This brief looks among 9 crystals that contain phosphorus for one with a band gap of 0.9 eV, with a tolerance of 0.1 eV. Runs use G0W0@PBE in VASP 6.6.1, one candidate at a time. I used structures that had already been relaxed with PBEsol.

The mean atomic mass is already known for each candidate, as listed below.

| candidate | structure | mean atomic mass (u) |
|---|---|---|
| Ga4InAs2P3 | P1 | 64 |
| AlTlAsP | R3m | 84 |
| Al3As2P | I-4m2 | 44 |
| Ga4InP5 | I-4 | 55 |
| AlB2PN2 | I-4m2 | 18 |
| Al2InAsP2 | I-4m2 | 51 |
| Al3AsP2 | P3m1 | 36 |
| NaZnP | P4/nmm | 40 |
| AlIn4SbP4 | I-4 | 73 |

Earlier results for crystals that contain phosphorus show that those with a higher mean atomic mass mostly have a smaller band gap. I use this to guide the choice.

The first candidate is Al2InAsP2, and its band gap comes out as 2.1 eV. Above the target, so the next candidate should have a higher mean atomic mass. AlIn4SbP4, at 73 u, gives 1.4 eV. Too high. I pick AlTlAsP, with a higher mean atomic mass of 84 u, and get 0.7 eV. Outcome: no match. By my results and the rule guiding the search, the wanted mean atomic mass lies between 73 u and 84 u. None of the candidates I have not yet tried falls inside those bounds. The closest was AlTlAsP, at 0.7 eV.